At which biaxial strain in the (010) plane does the mean nearest-neighbour distance of ZrTi3Si4 (Pmmm) reach 2.6798 Å, within 0.0030 Å? We answer this with PET-OMat-S calculations in UPET 0.3.1. The available settings are -0.8, 0, +0.8 and +1.6 %. No other settings can be run.

The search begins at -0.8 %, which gives 2.6164 Å.
So far the value is too low. We know that stretching a crystal usually moves its atoms apart. The search therefore moves to +0.8 % and obtains 2.6586 Å.
Drawing a straight line through the last two results gives about +1.60 %. At +1.6 %, the nearest setting, the result is 2.6793 Å.
That is close enough to 2.6798 Å. No further runs are needed.